**Searching over the biaxial strain in the (001) plane for a target band gap in AlGa3AsP3 (Cm)**

The task is to find the biaxial strain in the (001) plane at which AlGa3AsP3 (Cm) has a band gap of 1.130 eV, within 0.020 eV. The calculations are carried out with PBE+D3 in CP2K. Calculations can only be run at the following settings: 0, +1, +2 and +3 %.

We start at 0 %, which gives 1.347 eV. At the extreme setting the value is too high. With no setting further out to try, the search has to continue on the opposite side, and +1 % is the next candidate. Its result is 1.254 eV.

From a straight line through the two most recent points, the target lies near +2.3 %. At +2 %, the nearest available setting, the result is 1.116 eV. The target of 1.130 eV is reached at +2 %, which gives 1.116 eV. This took three runs.